For ScN (rock salt) I look for the biaxial strain in the (001) plane at which the volume per atom comes to 11.348 Å³, within 0.010 Å³, using PBEsol calculations in VASP. I can only run the calculation at -0.5, 0, +0.5 and +1 %, so I will restrict the search to these settings.

The first run, at 0 %, gives 11.184 Å³.

The current result is too low. I use the fact that stretching a crystal usually gives it more volume, so +1 % is the natural next step. It gives 11.353 Å³.

This is close enough to the target of 11.348 Å³, and the search ends after two runs.